### Adjusting pressure to reach a set lattice parameter c for Si5Ge2Sn (P3m1)

For Si5Ge2Sn (P3m1), the pressure that gives a lattice parameter c of 13.01 Å, within 0.01 Å, is sought here with PBEsol in GPAW. The accessible settings are limited to 0, 2, 4 and 6 GPa, and no intermediate values can be run.

At 0 GPa, the first run gives 13.11 Å. Because pressure usually shortens the lattice parameters, a value that is too high indicates which side to search next. The choice is 4 GPa, giving 12.92 Å. Next, a linear estimate through the last two runs gives about 2.1 GPa, so the run is made at 2 GPa, the nearest available. It gives 13.01 Å. Here the result falls within the tolerance, which concludes the search.